We want to find the biaxial strain in the (100) plane at which the band gap of HfTi3O8 (Cm) comes to 4.685 eV, to within 0.020 eV, using PBE0 calculations in VASP 6.6.1. Before these calculations, the structures had already been relaxed with r2SCAN. Only the settings -2, -1, 0, +1 and +2 % are available for runs.

At 0 %, the starting point, the result is 4.464 eV. The value is below the target. With only one point we cannot yet see the direction, so the next run was at +2 %, giving 4.381 eV. That moved away from the target, so we turned around and ran -1 %, which gives 4.571 eV. A straight line through the last two runs reaches the target at about -2.8 %. The nearest setting available is -2 %, and it gives 4.693 eV. That result falls inside the tolerance, and the search ends after four runs.

The following table gives every run from this report, listed in the order in which it was done.

| strain (%) | band gap (eV) |
|---|---|
| 0 | 4.464 |
| 2 | 4.381 |
| -1 | 4.571 |
| -2 | 4.693 |